Finding the biaxial strain in the (001) plane that gives YSc2AlN4 (Cm) the required volume per atom

This search finds the biaxial strain in the (001) plane that brings the volume per atom of YSc2AlN4 (Cm) to 11.96 Å³, with a tolerance of 0.02 Å³. All runs were done with SevenNet-l3i5 in SevenNet 0.13.0. For this question, the choice is limited to -1, 0, +1 and +2 %, since those are the only settings at which runs are possible.

At -1 %, the result is 11.72 Å³. The current value is too low, and stretching a crystal usually gives it more volume. This points to 0 % as the next setting. The run gives 11.84 Å³. Fitting a straight line to the last two runs gives about +1.0 %. The nearest available setting, +1 %, yields 11.97 Å³. That meets the target within the tolerance, which ends the search after three runs.